### Solving for share of O replaced by N at a prescribed gap between filled and empty levels of SiO2 (C2)

Question: at which share of O replaced by N does the gap between filled and empty levels of SiO2 (C2) reach 1.548 eV, within 0.030 eV? Answered by calculations with r2SCAN in VASP 6.6.1. The admissible settings are 0, 4.17, 6.25 and 12.5 %, and no others.

Starting at 0 %: 6.453 eV.

Since the first run already sat at an end of the range and came out too high, every remaining candidate lies on one side of it. Next: 4.17 %. Result: 1.671 eV.

The step helped but fell short. Going further, to 12.5 %, gives 1.529 eV.

This is within the tolerance, and the search ends.

Interpolation between the runs places exactly 1.548 eV at about 11.39 %.

The runs, in order of execution:

| share replaced (%) | gap between filled and empty levels (eV) |
|---|---|
| 0 | 6.453 |
| 4.17 | 1.671 |
| 12.5 | 1.529 |